I ask which of 12 magnesium-doped crystals has a substitution energy of 1.340 eV, within 0.090 eV, and calculate the substitution energy one candidate at a time with LDA in CP2K. The distance to the site's neighbours of each candidate is known from earlier calculations and is listed in the table below.

| candidate | crystal structure | defect | mean distance to neighbours (Å) |
|---|---|---|---|
| AlIn2Sb2As | P3m1 | Mg-doped, +2% biaxial strain in the (0001) plane, cell of 24 atoms | 2.73 |
| Si5Sn | P3m1 | Mg-doped, cell of 24 atoms | 2.61 |
| GaIn2SbAs2 | P3m1 | Mg-doped, cell of 24 atoms | 2.60 |
| GeSb2Te2S2 | R3m | Mg-doped, cell of 28 atoms | 2.79 |
| GaN | Cmc2_1 | Mg-doped, +1.2% biaxial strain in the (11-20) plane, cell of 32 atoms | 2.04 |
| ZnTe | wurtzite | Mg-doped, cell of 36 atoms | 2.74 |
| In2SnBi2 | C2/m | Mg-doped, cell of 30 atoms | 3.02 |
| Al2CdSe4 | I-4 | Mg-doped, cell of 35 atoms | 2.56 |
| MoSe2 | P6_3/mmc | Mg-doped, cell of 24 atoms | 2.59 |
| Ga3Sb2As | P3m1 | Mg-doped, cell of 24 atoms | 2.62 |
| Si5Sn3 | P3m1 | Mg-doped, cell of 32 atoms | 2.65 |
| Al6As5P | Pm | Mg-doped, cell of 24 atoms | 2.52 |

Earlier results for magnesium-doped crystals show that those with a larger distance to the site's neighbours mostly have a lower substitution energy. I use this trend to guide the choice of the next candidate.

I begin with Mg-doped ZnTe and find a substitution energy of −0.660 eV. Since the value is too low, the next candidate should have a smaller distance to the site's neighbours. I take Mg-doped Al6As5P (2.52 Å), which yields 1.069 eV. With the result below the target, I move to Mg-doped GaN, whose distance to the site's neighbours of 2.04 Å is smaller. The calculation gives 1.324 eV. This crystal matches the target of 1.340 eV within the tolerance, so it is the one I was looking for. The search took three runs.